Finding the strain along the line at right angles to a shortest lattice vector under uniaxial stress at which NbS2 (single layer) reaches a target maximum zone-centre phonon frequency without LO shift

The question here is the strain along the line at right angles to a shortest lattice vector under uniaxial stress at which the maximum zone-centre phonon frequency without LO shift of NbS2 (single layer) comes to 350.45 cm⁻¹, within 0.50 cm⁻¹. It is answered by calculations with GFN1-xTB in tblite 0.8.0. Calculations can be done at -1, 0, +1 and +2 % and at no other setting.

A first calculation at 0 % yields 357.30 cm⁻¹.

Too high as it stands, the result leaves the direction open, so a second run is made at -1 %, giving 360.35 cm⁻¹.

A linear estimate from the last two runs puts the target at about +2.2 %. The nearest available setting, +2 %, gives 350.51 cm⁻¹.

This agrees with 350.45 cm⁻¹ to within the tolerance, and the search is complete.